At which pressure does the mean nearest-neighbour distance of TiMoN2 (P-6m2) reach 2.1413 Å, within 0.0008 Å? We answer this with calculations using PBEsol in SIESTA. For this question, the runs are limited to 0, 3, 6 and 9 GPa. Other settings cannot be computed here.

For a start, we try 9 GPa, which gives 2.1255 Å. The current result is too low. We can use what we know, namely that pressure usually brings the atoms closer together, to pick 6 GPa as the next setting. It gives 2.1305 Å. A linear estimate based on the last two runs points to about -0.5 GPa. At 0 GPa, the nearest available setting, the result is 2.1416 Å. This result is within the tolerance, and we are done after three runs.